## Search over the pressure for a target density of MgCu2 (cubic Laves)

We searched for the pressure that brought the density of MgCu2 (cubic Laves) to 6.499 g/cm³, within 0.030 g/cm³, using PBEsol calculations performed with the unnamed code. The grid of settings comprised 0, 3, 6, 9 and 12 GPa only.

The search began at 0 GPa, where the value was 6.027 g/cm³. The value obtained so far was too low. Since pressure raises the density, the next run used 3 GPa, which gave 6.190 g/cm³. According to a linear estimate based on the last two runs, the target lay at about 8.7 GPa. The next run was therefore made at 9 GPa, giving 6.479 g/cm³. This lay close enough to the target of 6.499 g/cm³, and the search stopped after three runs.